Screening films that contain nitrogen by ionisation energy

Which of these 13 films that contain nitrogen has an ionisation energy of 6.62 eV, within 0.10 eV? We find out by calculating one candidate after another with WC in SIESTA. All structures were first relaxed with PBE. The calculations here then started from them.

For every candidate, the band gap is available from earlier calculations. They are listed below.

| candidate | crystal structure | film | band gap (eV) |
|---|---|---|---|
| YScInN3(010) | – | 7 Å, Y at the surface | 1.1 |
| Si3N4(0001) | P6_3/m | 5.9 Å | 2.2 |
| GaIn2As2N(100) | Imm2 | 7.8 Å | 0.8 |
| Ge2N2O(010) | Cmc2_1 | 11.7 Å | 1.6 |
| Ge3N4(0001) | P6_3/m | 7.8 Å | 0.5 |
| YAlGaN3(100) | P2_1 | 15.3 Å | 2.3 |
| AlGa2N3(11-20) | P3m1 | 8.0 Å | 1.6 |
| YSc3Al2In3N9(010) | – | 7 Å, Al at the surface | 0.8 |
| Ga3AlN4(010) | Cm | 6.4 Å | 2.0 |
| YN(001) | rock salt | 9.8 Å | 0.2 |
| La2YSc3In3N9(010) | – | 7 Å, La at the surface | 1.1 |
| YSc3Ga2In3N9(010) | – | 7 Å, Ga at the surface | 0.3 |
| BN(11-20) | wurtzite | 8.9 Å | 3.8 |

Earlier results for films that contain nitrogen show that those with a larger band gap mostly have a higher ionisation energy. That guides the choice here.

YSc3Al2In3N9(010) first. Its ionisation energy is 4.65 eV.

The result is below the target, so we move to a larger band gap. Si3N4(0001) has 2.2 eV and gives 6.08 eV.

On a straight line through the last two points, the target needs a band gap of roughly 2.7 eV. Nearest among those left: YAlGaN3(100), at 2.3 eV. It gives 3.64 eV.

YAlGaN3(100) went the wrong way, against the rule of thumb. The band gap does not decide everything. We continue. Since that is too low, we pick a crystal with a larger band gap, namely BN(11-20) at 3.8 eV. It gives 6.69 eV.

This crystal meets the condition, and the search ends here.